Matching a target mean nearest-neighbour distance within crystals of four elements

Goal: among 16 crystals of four elements, one with a mean nearest-neighbour distance of 2.2701 Å, within 0.0300 Å. Candidates run one by one with PBE in VASP.

The candidates, with mean atomic mass as already known:

```
candidate    structure  mean atomic mass (u)
AlGa2As2N        I-4m2                 55.05
ZrTiNbO6          P3m1                 36.44
Al3In3WO12          R3                 42.17
K3LiCr2O8        P-3m1                 25.44
AlIn3Sb3P         Pmm2                 95.96
Cs2Cd2I3Cl3      P-4m2                 97.77
SiGeSn2O8         Cmmm                 38.84
BaTiH2S2          Pmm2                 41.89
HfV3S4O4          Cmmm                 43.63
TaNbIn2Fe4        R-3m                 90.86
CaMg2AsN          C2/m                 35.52
Sc2CdPbO6        P-6m2                 50.55
BaSrHf2O6         Cmcm                 67.79
Pd4AsP3Br4          P1                 76.09
Al3InAg4Te8         C2                103.00
Zn2Cd3SeS4         R3m                 67.52
```

For crystals of four elements, earlier results link a higher mean atomic mass mostly to a larger mean nearest-neighbour distance, which guides the next choice. Run 1 is BaTiH2S2, with mean nearest-neighbour distance at 2.1901 Å. The value lies below the target, and a candidate with a higher mean atomic mass is taken: HfV3S4O4 (43.63 u), which gives 2.1035 Å. With HfV3S4O4 the result moved away from the target. So mean atomic mass is not all that counts, and the search continues. We need to go up, so we try AlGa2As2N, whose mean atomic mass of 55.05 u is higher. The calculation gives 2.2752 Å. This is the crystal sought, found after three runs.